## Looking for the pressure that gives Ge7Pb (P3m1) the wanted lattice parameter c

Task: tune the pressure until Ge7Pb (P3m1) has a lattice parameter c of 13.464 Å, within 0.010 Å. All runs are PBEsol in the unnamed plane-wave code. The available settings are limited to 0, 1, 2, 3 and 4 GPa, and the answer must be sought among these.

Starting point 1 GPa, result 13.585 Å.

With the value too high and knowing that pressure usually shortens the lattice parameters, we step over to 2 GPa. That run gives 13.521 Å.

Going by a linear estimate, about 2.9 GPa. The nearest setting is 3 GPa, giving 13.462 Å.

That matches 13.464 Å within the tolerance. Search finished.